Among 16 crystals that contain indium, the search is for a crystal with a longitudinal speed of sound of 3.66 km/s, allowing 0.10 km/s. Each candidate's longitudinal speed of sound is computed in turn with PET-OMat-S in UPET. The candidates are listed below together with their mean atomic mass, which is known beforehand.

| candidate | structure | mean atomic mass (u) |
|---|---|---|
| In2Ni | P4/mmm | 96.11 |
| AlGa2In2As5 | I-4m2 | 77.07 |
| In2Ag3Bi2 | C2/m | 138.74 |
| Al2In2SbAs2P | Cmmm | 73.27 |
| ScAl2InN4 | Aem2 | 33.72 |
| InAuSn3 | Cc | 133.58 |
| ScInN2 | R3m | 46.95 |
| GaIn2Sb2As | Pmn2_1 | 102.97 |
| AlGa2In5As2N6 | Imm2 | 60.90 |
| In2Se2S | Imm2 | 83.93 |
| AlIn2N3 | P3m1 | 49.77 |
| InAgSe2 | Amm2 | 95.16 |
| GaIn5As6 | Cm | 91.11 |
| NaLiIn2Se4 | C222_1 | 71.93 |
| GaIn3As2N2 | Pm | 74.01 |
| GaIn2As3 | I-4m2 | 87.35 |

In crystals that contain indium, as earlier calculations show, a higher mean atomic mass mostly coincides with a lower longitudinal speed of sound. The search takes this tendency as its guide.

Calculated first, GaIn3As2N2 has a longitudinal speed of sound of 4.46 km/s. The last result lies above the target, which points to a crystal with a higher mean atomic mass. GaIn5As6, at 91.11 u, produces 4.02 km/s. The target should lie near a mean atomic mass of 105.10 u, by a straight line through the last two results. GaIn2Sb2As has 102.97 u, the nearest value left. The calculation gives 3.70 km/s. This crystal is therefore the one sought, and the search ends here.